Among 10 crystals that contain sulfur, we search for one with a band gap of 4.1 eV within 0.1 eV. Candidates are computed one by one using SCAN in VASP. Crystal structures were relaxed beforehand with HSE06.

The mean atomic mass of each candidate is already known and listed below.

| candidate | structure | mean atomic mass (u) |
|---|---|---|
| AlCu2BS4 | I-4 | 36.6 |
| GaCuS2 | R-3m | 49.3 |
| Zr2HfTiS4O4 | C2 | 50.1 |
| MgS | wurtzite | 28.2 |
| Mg6Se5S | C2/m | 47.7 |
| MnS | wurtzite | 43.5 |
| CaS | P6_3/mmc | 36.1 |
| Zn2InCuS4 | I-42m | 54.7 |
| Zr2HfTiS6O2 | C2 | 52.8 |
| AlGaAg2S4 | P222_1 | 55.1 |

Guided by earlier results for crystals that contain sulfur, in which a higher mean atomic mass mostly accompanies a smaller band gap, the search picks candidates accordingly.

Starting with Zn2InCuS4 yields 1.1 eV. A lower mean atomic mass is needed, and MgS (28.2 u) is calculated next, returning 4.1 eV. This identifies the crystal sought, which concludes the search.